Which thickness of a film with (100) faces gives Al2BAsP2 (Imm2) the wanted mean nearest-neighbour distance

The mean nearest-neighbour distance of Al2BAsP2 (Imm2) is to be brought to 2.0960 Å (tolerance 0.0010 Å) by varying the thickness of a film with (100) faces. Each run uses CHGNet 0.3.0 in the chgnet package. The calculations can be done at 3.7, 5.5, 7.3 and 9.2 Å and at no other settings.

Run 1, at 9.2 Å, gives 2.1116 Å.

The starting setting was the end of the available range, and its value was too high. The search can move in one direction only. Next: 7.3 Å, giving 2.1018 Å.

Not yet far enough. Continuing in the same direction to 5.5 Å gives 2.0958 Å.

That meets the target 2.0960 Å within tolerance. Search stopped after three runs.

The table gives every run in order of execution.

| thickness (Å) | mean nearest-neighbour distance (Å) |
|---|---|
| 9.2 | 2.1116 |
| 7.3 | 2.1018 |
| 5.5 | 2.0958 |